**Picking a crystal by band gap from crystals of three elements**

I go through 12 crystals of three elements one by one, calculating the band gap with HSE06 in VASP, until one is within 0.1 eV of 2.0 eV. Earlier calculations give the following formation energy for the candidates:

```
candidate         formation energy (eV/atom)
Cd2TeS (I-42d)                       -0.6446
Ba2ZrO4 (I4/mmm)                     -3.2547
TaTlF8 (Amm2)                        -2.6891
MgZn2Te3 (P3m1)                      -0.7388
B2PN (P-4m2)                         -0.3422
Zn3Hg2Se5 (Imm2)                     -0.6336
SnSiO4 (P6_3mc)                      -2.1204
MgCdSe2 (R3m)                        -1.0819
Zn2TeSe (P-4m2)                      -0.7202
TiGeO4 (I-4m2)                       -2.4549
ZnGeAs2 (I-42d)                      -0.2484
Ca2SnO4 (I4/mmm)                     -2.4284
```

I go by a trend from earlier results for crystals of three elements: the ones with a higher formation energy mostly have a smaller band gap.

Run 1 is TaTlF8, giving 3.3 eV. Since the value is too high, I pick SnSiO4, whose formation energy is higher at -2.1204 eV/atom. Result: 5.0 eV. The result for SnSiO4 moved away from the target, against the rule of thumb, so formation energy is not all that counts. I carry on. Since the value is too high, I pick ZnGeAs2, whose formation energy is higher at -0.2484 eV/atom. Result: 1.0 eV. Taking the last two results as a straight line, the target lies at a formation energy near -0.7164 eV/atom, so I calculate Zn2TeSe (-0.7202 eV/atom) next: 2.0 eV. This is the crystal sought. Search finished after four runs.